Tuning the density of ZnTe (zinc blende) by varying the share of Zn replaced by Mg

At what share of Zn replaced by Mg does the density of ZnTe (zinc blende) reach 5.225 g/cm³, to within 0.080 g/cm³? We answer this with calculations using RPBE in GPAW 26.7.0. Calculations are possible at 0, 25, 50, 75 and 100 %, but not at any setting in between.

A first run at 25 % yields 4.772 g/cm³.
That value is too low, but a single run does not show in which direction to move. A second run at 0 % gives 5.247 g/cm³.
As this falls within the tolerance, we stop the search, having made two runs in total.
By interpolation between the runs, the setting for exactly 5.225 g/cm³ is about 1.2 %.